For Cd2Sn2TeS3 (Pmmm), the pressure is sought that yields a change in volume per atom of -2.7 %, with a tolerance of 0.2 %. Answers are obtained from WC calculations carried out with SIESTA. Calculations could be carried out only at 1, 2, 3 and 4 GPa.

An initial calculation at 3 GPa yields -4.1 %. Because the value is too low and one run alone does not reveal which way to proceed, a second calculation at 2 GPa is carried out. It returns -2.8 %. The target is thus met at 2 GPa, where the value is -2.8 %. In total, two runs were needed.